# Tuning the lattice parameter c of Al4Ga2Sb3N3 (P3m1) by pressure

Looking for the pressure that gives Al4Ga2Sb3N3 (P3m1) a lattice parameter c of 24.78 Å (within 0.02 Å). Using r2SCAN+rVV10 in VASP. Settings are limited to 0, 0.5, 1, 1.5 and 2 GPa. Other values cannot be run.

First calculation at 0 GPa gives 24.90 Å. So far the value is too high. We know that pressure usually shortens the lattice parameters. That points to 0.5 GPa, which gives 24.79 Å. The result is within the tolerance. The search is finished after two runs.